We search 15 crystals of space group P6_3/mmc that contain germanium for one whose density of states near the Fermi level equals 0.539 states/eV per atom within 0.030 states/eV per atom. Each candidate in turn gets a calculation with PBE in VASP 6.6.1. Earlier calculations give the volume per atom of each candidate, as the following table lists.

```
candidate,volume per atom (Å³)
MgScGe,19.23
LaMoGe3,20.12
LaVGe3,19.53
MnNiGe,12.67
Ni2Ge,11.95
FeGe,17.71
MnPtGe,15.22
Cr2GeC,11.20
Co2Ge,11.56
Hf3Ge2,22.54
Pt2Ge,15.99
LaTiGe3,20.63
Pd2Ge,15.34
LaInGe,26.64
LaCrGe3,19.23
```

To choose among the candidates, the search uses what earlier results show for crystals of space group P6_3/mmc that contain germanium, namely that a larger volume per atom mostly comes with a lower density of states near the Fermi level. The first candidate, LaCrGe3, gives 0.389 states/eV per atom. The result lies below the target. We therefore turn to Pt2Ge, whose volume per atom of 15.99 Å³ is smaller, and obtain 0.541 states/eV per atom. This value meets the target of 0.539 states/eV per atom, so the search has found its crystal.